Screening crystals that contain selenium by maximum atomic spin moment

The aim was to find which of 11 crystals that contain selenium had a maximum atomic spin moment of 2.2 μB, within 0.1 μB. The maximum atomic spin moment was calculated for one candidate at a time with PBEsol in VASP 6.6.1. Values of volume per atom for all candidates were available from earlier calculations and are tabulated below.

| candidate | structure | volume per atom (Å³) |
|---|---|---|
| FeGe2Te2Se | P3m1 | 22.04 |
| La2VCoSe6 | P4/mmm | 21.55 |
| MnSe | Cmc2_1 | 23.15 |
| Cr3Ag2TeSeS5 | P3 | 16.97 |
| VAuSeO | Pmm2 | 16.31 |
| MnBe3Se4 | P-43m | 18.66 |
| Mn3Te2Se | Imm2 | 28.24 |
| VSbSe2O2 | Cmmm | 17.03 |
| TaFeSe2O2 | Cmmm | 15.67 |
| BaCoSeO | Cmcm | 19.71 |
| CuSeO4 | Cmcm | 11.93 |

Among crystals that contain selenium, a larger volume per atom had mostly gone with a larger maximum atomic spin moment in earlier results. The search used this as a guide, within crystals that contain selenium only.

The first candidate was FeGe2Te2Se, with a calculated maximum atomic spin moment of 2.8 μB. Since the value exceeded the target, BaCoSeO was chosen for its smaller volume per atom of 19.71 Å³. Its result was 2.2 μB. This was the crystal sought, and the search for 2.2 μB ended after two runs.